Goal: among 10 crystals of space group P4/nmm, find one with a net spin moment per atom of 1.39 μB within 0.06 μB. The net spin moment per atom is computed with r2SCAN in VASP for one candidate after another. The table below lists the volume per atom of each candidate from earlier calculations.

| candidate | volume per atom (Å³) |
|---|---|
| CsMnBi | 36.552 |
| TiHg | 18.838 |
| BaMnSbF | 24.654 |
| ZnAlFe2Co4 | 11.347 |
| AlFe2Co4Si | 11.137 |
| AlInFe2Co4 | 12.207 |
| MnPbSbF | 22.003 |
| Co2As | 12.285 |
| ZnCuO2 | 9.576 |
| AlFe2Co4Ge | 11.440 |

Earlier results for crystals of space group P4/nmm show that those with a larger volume per atom mostly have a smaller net spin moment per atom. This relation guides the choice among the candidates.

First run: CsMnBi, giving 0.00 μB. That is too low, so the next candidate should have a smaller volume per atom. I chose MnPbSbF, whose volume per atom is 22.003 Å³. It gives 0.00 μB. Since the result is below the target, I picked a crystal with a smaller volume per atom: AlFe2Co4Si, at 11.137 Å³. It gives 1.38 μB. That matches the target of 1.39 μB, and the search ends after three runs.